**Mean nearest-neighbour distance among crystals of space group P-4m2**

To find which of 15 crystals of space group P-4m2 came to a mean nearest-neighbour distance of 1.90 Å, within 0.03 Å, candidates were calculated singly in VASP with revTPSS.

Each candidate's mean atomic mass had been known before the search and is given here.

\begin{tabular}{lr}
\hline
candidate & mean atomic mass (u) \\
\hline
LuNbO4 & 55.3 \\
CdSnAs2 & 95.2 \\
HfSnO4 & 60.2 \\
InAlSb2 & 96.3 \\
Si3Ge & 39.2 \\
GaAlN2 & 31.2 \\
GeSn2Pb4C & 143.9 \\
ScNbO4 & 33.6 \\
In2SbP & 95.6 \\
Al2SbP & 51.7 \\
GaInP2 & 61.6 \\
NbAlO4 & 30.6 \\
HgCdTe2 & 142.1 \\
AlBAs2 & 46.9 \\
B2AsN & 27.6 \\
\hline
\end{tabular}

In earlier results for crystals of space group P-4m2, those with a higher mean atomic mass tended to have a larger mean nearest-neighbour distance. Candidates were chosen with this in mind.

The first candidate was GaInP2, whose mean nearest-neighbour distance came out as 2.43 Å. Since the value exceeded the target, the next candidate was B2AsN, with a lower mean atomic mass of 27.6 u. Its result was 1.78 Å. Taking a linear estimate through the two latest results, the target corresponded to a mean atomic mass of about 33.9 u. ScNbO4 came nearest with 33.6 u and gave 2.02 Å. To bring the value down, NbAlO4 was calculated next, its mean atomic mass being 30.6 u and thus lower. The result was 1.91 Å. As this crystal met the target of 1.90 Å, it was taken as the result of the search.